The question addressed here is which of 12 crystals that contain zinc has a lattice thermal conductivity at 300 K of 17.45 W/(m K), within 0.60 W/(m K). The lattice thermal conductivity at 300 K is calculated with PET-OMAD-S in UPET for one candidate at a time. Already known for each candidate is the mean atomic mass, which the following table lists.

```
candidate          mean atomic mass (u)
HgZnTe2 (P3m1)                    130.3
ZnAg2GeTe4 (I-4)                  108.0
ZnBeSe2 (Pmn2_1)                   58.1
Zn3HgS4 (P-4m2)                    65.6
InGaZnO4 (R3m)                     44.8
Zn2TeS (R3m)                       72.6
ZnCdTeSe (Pmm2)                    96.1
KLiZnTe2 (I-4m2)                   73.3
CdZnS2 (P3m1)                      60.5
ZnCd2Te3 (Imm2)                   112.2
Mg3ZnO4 (R-3m)                     25.3
Ba2ZnTeO6 (Fm-3m)                  56.4
```

Among crystals that contain zinc, a higher mean atomic mass has mostly gone together with a lower lattice thermal conductivity at 300 K in earlier results, which provides a guide for the search.

Starting with ZnCd2Te3, the calculation gives a lattice thermal conductivity at 300 K of 5.40 W/(m K). This falls short of the target, and the search therefore turns to a crystal with a lower mean atomic mass, namely InGaZnO4 (44.8 u). Its result is 17.32 W/(m K). This is accordingly the crystal that the search set out to find.